Our aim is a maximum zone-centre phonon frequency without LO shift of 682 cm⁻¹ for Al2InBP4 (P3m1), within 1 cm⁻¹, by choosing the strain along [0001] under uniaxial stress. We find the right setting through PBEsol calculations done with VASP 6.6.1. Keep in mind that runs are possible at -0.75, 0, +0.75 and +1.5 % and at no other settings.

We start with 0 % and obtain 676 cm⁻¹. The result falls short of the target, and we do not yet know which way to go. So we try -0.75 %, where the value is 682 cm⁻¹. That lies close enough to the target of 682 cm⁻¹, and the search is complete after two runs.